Locating a wanted estimated Vickers hardness among crystals of four elements

Among 13 crystals of four elements, the search is for a crystal with an estimated Vickers hardness of 9.3 GPa, within 0.5 GPa, and the candidates are taken one by one and calculated with PET-MAD-S 1.6 using UPET 0.3.1. The bulk modulus of each candidate, known from earlier calculations, is listed in the following table.

```
candidate            bulk modulus (GPa)
AlGa3Sb2P2 (P3m1)                 62.89
Al3In3Sb4P2 (P3m1)                52.22
AlIn5As5P (Pm)                    58.94
AlGa2Sb2As (C222_1)               55.22
Al3B3Sb5P (P3m1)                  72.50
Al5Ga3As4P4 (Cm)                  71.52
Al5Ga3Sb4As4 (Cm)                 58.23
B5SbAsP3 (R3m)                   149.15
Al2In4As3N3 (Cm)                  92.48
In6Sb3As2P (Cm)                   49.71
B4SbAs2P (R3m)                   133.51
Al6SbAs2P3 (Pm)                   68.71
Al2Ga2InSb5 (R3m)                 47.71
```

For crystals of four elements, earlier results indicate that a higher bulk modulus mostly comes with a higher estimated Vickers hardness. This relation is used to direct the search. The first candidate is B5SbAsP3, and its estimated Vickers hardness is calculated to be 19.4 GPa. The result lies above the target, so the next candidate should have a lower bulk modulus. This is Al2In4As3N3, whose bulk modulus is 92.48 GPa, and it yields 5.7 GPa. With the value too low, the next choice is B4SbAs2P, which has a higher bulk modulus of 133.51 GPa and gives 17.1 GPa. After three runs, the search ends without a match. Taken together with the rule that guided the selection, the results so far place the wanted crystal at a bulk modulus between 92.48 GPa and 133.51 GPa, yet none of the candidates still untried falls within that interval. The closest result obtained was that of Al2In4As3N3, at 5.7 GPa.